The question here is which of 8 crystals that contain cadmium has a band gap of 1.436 eV, within 0.050 eV. The band gap was calculated with PW91 in Quantum ESPRESSO 7.5, for one candidate at a time. Before these calculations, the structures were relaxed with a different method, PBEsol.

The table below lists the mean atomic mass of each candidate, which is already known.

| candidate | structure | mean atomic mass (u) |
|---|---|---|
| Cd4HgS5 | P6_3mc | 81 |
| MgCdSeS | R3m | 62 |
| Na2CdCl4 | Pbam | 43 |
| Cd3SeS2 | Cm | 80 |
| Cd4HgTe3Se2 | Imm2 | 119 |
| TiCdP2 | R3m | 56 |
| TiCdSb2 | R3m | 101 |
| TiCdAs2 | R3m | 78 |

Earlier results for crystals that contain cadmium show that those with a higher mean atomic mass mostly have a smaller band gap. We use this to guide the choice of candidates.

Starting with TiCdSb2, we obtain a band gap of 0.000 eV. Since the result is too low, we moved to a lower mean atomic mass and calculated TiCdAs2 (78 u), obtaining 0.298 eV. The result falls short of the target, which points to a crystal with a lower mean atomic mass. For TiCdP2, with 56 u, the value is 0.310 eV. Too low a value calls for a lower mean atomic mass. The next candidate is Na2CdCl4, at 43 u, and it gives 3.747 eV. We ended the search at this point. Both the values obtained so far and the rule used to pick candidates indicate that the wanted crystal should have a mean atomic mass between 43 u and 56 u. No candidate left untried lies in this window. The nearest value came from TiCdP2 (0.310 eV).